At what biaxial strain in the (110) plane does the strain normal to the plane of Ti2SnPbO6 (P4mm) reach −1.07 %, to within 0.10 %? In this example we answer that question with r2SCAN calculations in VASP. Each calculation has to use one of the settings listed here: -1.5, -0.75, +0.75 and +1.5 %.

We begin at −1.5 %, which gives 1.17 %.
So far the value is too high. Since a crystal that is stretched in a plane usually gets thinner across it, the next setting to try is −0.75 %, which gives 0.58 %.
Using a linear estimate based on the last two runs, the target should lie at about +1.35 %. We try +1.5 %, the nearest available setting, which gives −1.12 %.
This is near enough to −1.07 %, so we stop after three runs.